The aim is to find, among 11 crystals of space group P3_121, one with a band gap of 5.254 eV, within 0.200 eV. Candidates are calculated one by one with HSE06 in VASP 6.6.1. Before these calculations, each structure was relaxed with PBEsol.

Known mean atomic mass of the candidates:

| candidate | mean atomic mass (u) |
|---|---|
| HgSe | 140 |
| GeO2 | 35 |
| TiO2 | 27 |
| Se | 79 |
| CdTe | 120 |
| SnO2 | 50 |
| BaZnO2 | 59 |
| SiO2 | 20 |
| ZrO2 | 41 |
| BaHgO2 | 92 |
| HgTe | 164 |

In earlier results for crystals of space group P3_121, mean atomic mass and band gap mostly move in opposite directions. A candidate with a higher mean atomic mass is therefore expected to have a smaller band gap.

CdTe comes first. Its band gap is 1.032 eV.

Too low. Next comes GeO2, with a lower mean atomic mass of 35 u. Result: 5.349 eV.

After two runs, GeO2 reaches the target with 5.349 eV.